Looking for the pressure that gives HgO (C2/c) a lattice parameter b of 3.51 Å (within 0.01 Å). Using PET-OMat-S+D3(BJ) in UPET. Settings are limited to 0, 1.5, 3, 4.5 and 6 GPa. Other values cannot be run.

First calculation at 0 GPa gives 3.62 Å.

The result is too high. From physics, pressure usually shortens the lattice parameters. So the search goes to 1.5 GPa. It gives 3.56 Å.

From a straight line through the last two results: about 2.8 GPa. Nearest setting, 3 GPa, gives 3.51 Å.

This meets the target of 3.51 Å. Done after three runs.